Which of the 11 cadmium-doped crystals reaches a substitution energy of 4.1 eV, within 0.2 eV? To answer this, r2SCAN calculations in the unnamed code are run for one candidate at a time.

For each candidate, the distance to the site's neighbours is already known from earlier calculations:

```
candidate	crystal structure	defect	mean distance to neighbours (Å)
In2Pt	antifluorite	Cd-doped, cell of 24 atoms	2.808
TiAu	P4/nmm	Cd-doped, cell of 32 atoms	3.006
AlNi7	Fm-3m	Cd-doped, cell of 32 atoms	2.555
In7Sb3As4	C2	Cd-doped, cell of 28 atoms	2.694
InGaZnO4	R3m	Cd-doped, cell of 28 atoms	2.131
SrTiO3	I4/mcm	Cd-doped, cell of 40 atoms	2.130
Zn2Al7	P-31m	Cd-doped, cell of 27 atoms	2.871
AlAgHg2S4	I-42m	Cd-doped, cell of 40 atoms	2.575
MgZn3Te4	Pmm2	Cd-doped, cell of 32 atoms	2.809
PtSi	Pnma	Cd-doped, cell of 32 atoms	2.756
Ti2O3	R-3c	Cd-doped, cell of 40 atoms	2.246
```

Earlier results for cadmium-doped crystals show that those with a larger distance to the site's neighbours mostly have a lower substitution energy, and this guides the choice. First in line is Cd-doped PtSi, whose substitution energy is 0.2 eV. This is too low, so a crystal with a smaller distance to the site's neighbours is next: Cd-doped Ti2O3, with 2.246 Å. It gives 4.1 eV. This crystal is the one the search was looking for, found after two runs.